### Search for a target minimum direct gap among crystals of three elements

This section searches 13 crystals of three elements for a minimum direct gap of 5.41 eV, with a tolerance of 0.20 eV. The minimum direct gap of each candidate is computed in turn with FLEUR MaX-R8.1 at the PBEsol level. The crystal structures had been relaxed with r2SCAN before these calculations.

For all candidates the mean atomic mass is known in advance. The values are:

```
candidate                   mean atomic mass (u)
BaZrN2 (P4/nmm)                             64.1
AlIn2As3 (I-4m2)                            80.2
AgGaS2 (I-42d)                              60.4
ScTaO4 (P2_1/c)                             48.3
CsGeBr3 (cubic perovskite)                  89.1
HfPN3 (Amm2)                                50.3
K2NiCl4 (P4/mmm)                            39.8
AlIn2P3 (Imm2)                              58.3
ZrZnN2 (P3m1)                               46.2
BaZrO3 (cubic perovskite)                   55.3
KZnF3 (cubic perovskite)                    32.3
Y2CdS4 (spinel)                             59.8
LiAlO2 (R-3m)                               16.5
```

For crystals of three elements, earlier results indicate that the minimum direct gap is mostly smaller when the mean atomic mass is higher. This rule guided the next choice. Starting with Y2CdS4, the calculated minimum direct gap is 1.00 eV. The value is below the target, and LiAlO2, with a lower mean atomic mass of 16.5 u, is tried next. It gives 6.58 eV. From the last two results, a linear estimate gives roughly 25.6 u for the mean atomic mass. The candidate left that comes nearest is KZnF3 (32.3 u). It gives 5.55 eV. The search ends here, as this crystal fits the target. In total, three runs were made.